The question here is which biaxial strain in the (0001) plane sets the minimum direct gap of GaBAsP (R3m) to 2.32 eV, within 0.03 eV, and we answer it with evGW0@r2SCAN calculations in VASP. The crystal structures come from an earlier relaxation with HSE06. Only the settings -1.2, 0, +1.2 and +2.4 % are open to calculation.

Our first run uses 0 % and returns 2.16 eV. The value is too low. With only one run we cannot tell the direction, so we try -1.2 % as well and obtain 2.33 eV. With this value inside the tolerance, no further run is needed. By interpolation, we estimate that exactly 2.32 eV lies at about -1.13 %.